The target is a transverse speed of sound of 4.38 km/s for Ge (diamond), with a tolerance of 0.40 km/s. We vary the share of Ge replaced by C and compute each setting with PBEsol in VASP. Runs are possible only at 0, 37.5, 50, 87.5 and 100 %, and the search therefore stays within this set.

We start at 50 % and obtain 5.08 km/s. We are above the target and do not yet know the direction, so we probe 87.5 %. The result is 8.36 km/s. A straight line through the two latest runs points to about 42 %. The closest available setting, 37.5 %, returns 4.13 km/s. The result meets the target of 4.38 km/s within the tolerance, so the search stops here.